The Fermi velocity of CrWN2 (P-6m2) as a function of the biaxial strain in the (0001) plane

The question here is at which biaxial strain in the (0001) plane the Fermi velocity of CrWN2 (P-6m2) comes to 3.556 ×10⁵ m/s, to within 0.020 ×10⁵ m/s. Calculations with PBE in FLEUR MaX-R8.1 are used to find it. The crystal structures used here had been relaxed beforehand with PBEsol. For this question, results are available only for -1.5, -1, -0.5 and 0 %.

We start with 0 % and obtain 3.176 ×10⁵ m/s. Since the first run sat at an extreme setting and gave too low a value, only one direction is left to search. The next run used -0.5 %. It gave 3.417 ×10⁵ m/s. Fitting a straight line to the last two points, we expect the target at roughly -0.79 %. The closest available choice, -1 %, yields 3.546 ×10⁵ m/s. Since this falls within the tolerance, the search ends after three runs.